Tuning the volume per atom of CoNiCu2 (Pmm2) by strain along [100] under uniaxial stress

This exercise finds the strain along [100] under uniaxial stress giving CoNiCu2 (Pmm2) a volume per atom of 11.449 Å³, within 0.006 Å³. All runs are MACE-MPA-0 calculations in MACE. The choice of settings is limited to -1, 0, +1 and +2 %.

A first run at 0 % returns 11.409 Å³. So far the result is too low. We know that stretching a crystal usually gives it more volume. This points to +2 % as the next setting, which gives 11.488 Å³. A straight line through the last two points hits the target at about +1.0 %. At +1 %, the closest available, we obtain 11.449 Å³. The value is close enough to the target, so the search ends after three runs.